**Volume per atom of CdP2 (Pna2_1) as a function of biaxial strain in the (001) plane**

Goal of this search: a volume per atom of 23.027 Å³ for CdP2 (Pna2_1), with a tolerance of 0.060 Å³. The setting varied is biaxial strain in the (001) plane. Calculations use HSE06 in the unnamed plane-wave code. Each run must use one of the listed settings. These are -2.4, -1.2, 0, +1.2 and +2.4 %.

At 0 %, the first run gives 23.460 Å³. Our value is too high. Because stretching a crystal usually gives it more volume, the search moves toward -1.2 %. That run gives 23.163 Å³.

The change helped, but the target is not reached yet. Next is -2.4 %, further along. It gives 22.866 Å³. So no available setting works. The neighbours -2.4 % and -1.2 % bracket 23.027 Å³, but both results fall outside the tolerance. -1.2 % is closest, with 23.163 Å³. A straight line through the two results meets the target at roughly -1.7 %.